Setting the in-plane stress of ScAl2InAs4 (P3m1) by adjusting the biaxial strain in the (0001) plane

Question: for which biaxial strain in the (0001) plane is the in-plane stress of ScAl2InAs4 (P3m1) equal to -1.93 GPa, within 0.20 GPa? I settle it with calculations at the LDA level in VASP 6.6.1. The settings available to me are -1.5, -0.75, +0.75 and +1.5 %, and nothing in between.

At +1.5 % I obtain 1.63 GPa. So far the value is too high. From physics, more stretching needs more tensile stress. I therefore continue with +0.75 %, and the result is 0.83 GPa. The straight line through the last two runs crosses the target at about -1.84 %. I therefore calculate at -1.5 %, the nearest setting, which yields -1.80 GPa. This satisfies the tolerance, so no further run is needed.